The question for this part of the work was at what biaxial strain in the (0001) plane the in-plane stress of Ba3Nb2ZnO9 (P-3m1) comes to 2.6 GPa, within 0.7 GPa. We answered it with PBE calculations in the unnamed code. The calculations could only be carried out at -2.4, -1.2, +1.2 and +2.4 %, so the answer has to be read from these settings.

Our starting point was -2.4 %, where the calculation gave -7.1 GPa.

The value obtained so far was too low, and since more stretching needs more tensile stress, the search moved to -1.2 %, which gave -3.4 GPa.

The last two runs, joined by a straight line, point to about +0.7 %. At +1.2 %, the nearest setting we could use, the calculation gave 3.1 GPa.

Since this is within the tolerance, the search was complete.